We want to find the biaxial strain in the (11-20) plane at which the density of TeO3 (R-3c) reaches 6.72 g/cm³, within 0.02 g/cm³. To answer this, we run PBEsol calculations in the unnamed plane-wave code. The settings open to us are limited to -4.5, -3, -1.5 and 0 %, so only these can be considered.

Our starting point is 0 %. There the result is 6.24 g/cm³. The result is too low. Physics helps with the next choice here: stretching a crystal usually lowers its density. Following this, we move to -3 %, which gives 6.56 g/cm³.

By a linear estimate through the last two runs, the target lies near -4.5 %. The run at -4.5 %, the nearest available setting, gives 6.73 g/cm³. With this, the target of 6.72 g/cm³ is met within the tolerance, and we stop.